We search 13 films with (10-10) faces that contain antimony for an ionisation energy of 5.129 eV, within 0.050 eV. Each candidate is calculated in turn with PBEsol in GPAW 26.7.0.

The table below lists the band gap of each candidate from earlier calculations.

| candidate | crystal structure | film | band gap (eV) |
|---|---|---|---|
| LiSbTe2(10-10) | P-3m1 | 11.1 Å | 0.7 |
| GaSb(10-10) | wurtzite | 14.9 Å | 0.4 |
| NaSnSb(10-10) | P6_3mc | 3.7 Å | 0.5 |
| K2Sn2SbAs(10-10) | – | 7 Å, Sb at the surface | 0.3 |
| Ga6SbAs5(10-10) | P31m | 12.1 Å | 1.0 |
| Al2Ga3InSb6(10-10) | P31m | 19.7 Å | 0.6 |
| InSb(10-10) | wurtzite | 11.9 Å | 0.6 |
| Al3In3SbAs3P2(10-10) | P31m | 6.2 Å | 0.8 |
| In3Sb2P(10-10) | – | 12 Å, P at the surface | 0.4 |
| AlSb(10-10) | wurtzite | 3.8 Å | 1.9 |
| In3BiSb2(10-10) | – | 12 Å, Bi at the surface | 0.4 |
| Al6SbAs5(10-10) | P31m | 6.1 Å | 0.7 |
| In3Sb2As(10-10) | – | 12 Å, As at the surface | 0.5 |

The choice is guided by earlier results for films with (10-10) faces that contain antimony. In these, the ionisation energy is mostly higher where the band gap is larger.

A first calculation on GaSb(10-10) gives 4.468 eV.

Too low. Next is Ga6SbAs5(10-10), whose band gap is larger at 1.0 eV. The result is 4.955 eV.

The result falls short of the target. We move to AlSb(10-10), with a larger band gap of 1.9 eV, and get 5.135 eV.

This is the crystal sought. The search ends after three runs.